Finding the biaxial strain in the (11-20) plane that gives Al2CuAg (R3m) the wanted strain normal to the plane

We seek the biaxial strain in the (11-20) plane at which Al2CuAg (R3m) attains a strain normal to the plane of -0.73 % to within 0.20 %, determining it through PET-MAD-S 1.6 calculations in UPET. Calculations are available only at -2, -1, +1 and +2 %, so the answer has to be drawn from these settings.

The opening run is made at -1 % and returns 1.08 %. The result so far was too high, and since a crystal that is stretched in a plane usually gets thinner across it, the next run used +2 %, which gave -1.63 %.

Drawing a straight line through the last two points suggests roughly +1.0 %, so the run is made at the nearest setting, +1 %, which yields -0.85 %. As this result falls within the tolerance around the target of -0.73 %, the search stopped at this point.